Which of these 9 crystals that contain zirconium reaches an elastic constant C33 of 168.92 GPa, within 20.00 GPa? We find out by running PBEsol in the unnamed plane-wave code on one candidate after another. Here is the volume per atom for each candidate, taken from earlier calculations.

```
candidate          volume per atom (Å³)
ZrNbV2N4 (P4/mmm)                 9.984
ZrWSi (P3m1)                     17.712
Zr2HfAlN4 (I-4m2)                11.052
ZrHfCu (I4mm)                    18.393
ZrTaNb2N4 (P3m1)                 10.722
Zr2Ta2VN5 (P-6m2)                10.725
ZrTiVN3 (I4mm)                   10.037
ZrNiGe (P6_3mc)                  15.516
ZrTiSi (P-62m)                   17.165
```

Among crystals that contain zirconium, a larger volume per atom mostly goes with a lower elastic constant C33, according to earlier results. That helps us pick the next candidate.

The first candidate is Zr2HfAlN4, and its elastic constant C33 comes out as 578.32 GPa. Since the result is above the target, we pick ZrWSi, with a larger volume per atom of 17.712 Å³. Result: 247.18 GPa. Above the target, so we choose ZrHfCu, whose volume per atom of 18.393 Å³ is larger, and obtain 166.25 GPa. This crystal meets the target, and we stop after three runs.